### Biaxial strain in the (001) plane as a route to a target volume per atom in GeSnO4 (P2_1/c)

At which biaxial strain in the (001) plane does the volume per atom of GeSnO4 (P2_1/c) reach 11.59 Å³, within 0.02 Å³? Calculations with PBE in VASP 6.6.1 answer this. Runs could be performed at 0, +1, +2 and +3 % and at no other settings.

At +2 %, the first run yields 11.42 Å³. Here the value was too low, and stretching a crystal usually gives it more volume. The next setting chosen on that basis was +3 %, giving 11.58 Å³. The result falls within the tolerance, which concluded the search.